Candidates for a given minimum direct gap among crystals that contain silicon

The question addressed is which of 16 crystals that contain silicon has a minimum direct gap of 6.01 eV, within 0.20 eV. The minimum direct gap is calculated one candidate at a time with MS2 in VASP 6.6.1.

Below, the candidates are listed together with their mean nearest-neighbour distance, known from earlier calculations.

```
candidate	structure	mean nearest-neighbour distance (Å)
SiGe2SnO8	C2/m	1.85
Si3Ge	Pmc2_1	2.35
Zr2HfSiO8	C2/m	1.91
SiGe3O8	Immm	1.83
SiGe	Ama2	2.38
SiC	zinc blende	1.88
HfSi2GeO8	I-4m2	1.69
Si3Ge5Sn2	I-4m2	2.47
Si3N4	Fd-3m	1.80
Si7GeSn2	Imm2	2.42
ZnSiN2	R3m	1.77
Si2GeO6	C2	1.63
Hf2SiPbO8	P2	1.91
SiO2	C222_1	1.61
Si3Ge5	P3m1	2.40
SiGe	P-3m1	2.39
```

In choosing candidates, use is made of earlier results for crystals that contain silicon, in which a smaller minimum direct gap was mostly found where the mean nearest-neighbour distance was larger.

A first calculation was made for SiGe3O8, giving 2.50 eV. The value is too low. The search moves to a smaller mean nearest-neighbour distance. For SiO2, with 1.61 Å, the result is 6.06 eV. This is the crystal that was looked for, and no further candidates are examined. In total, two runs were required.